# Locating a crystal with a given band gap among crystals of space group P2/m

Among 11 crystals of space group P2/m, which one has a band gap of 6.22 eV, to within 0.30 eV? Each candidate is calculated in turn with LAK, using VASP 6.6.1.

From previous calculations we already know the formation energy of each candidate. These values are collected in the following table.

| candidate | formation energy (eV/atom) |
|---|---|
| CsLuSeS | -1.99 |
| BaCaMg4As4 | -1.00 |
| TaNbAs4 | -0.47 |
| CoIr2RuSi8 | -0.30 |
| LaLuF6 | -4.50 |
| TiTaNb2Re4 | -0.31 |
| LuYF6 | -4.54 |
| LuScF6 | -4.41 |
| CoNi2RuSi8 | -0.21 |
| ZrTiSi2 | -0.44 |
| Cd4SiSnO8 | -1.79 |

For crystals of space group P2/m, previous calculations suggest that as the formation energy rises, the band gap tends to fall. We choose the next candidate on that basis.

For ZrTiSi2, the first candidate, the calculated band gap is 0.00 eV. To bring the value up, we pick a crystal with a lower formation energy: LuScF6, at -4.41 eV/atom. This gives 6.35 eV. That is within the tolerance, so the search ends here after two runs.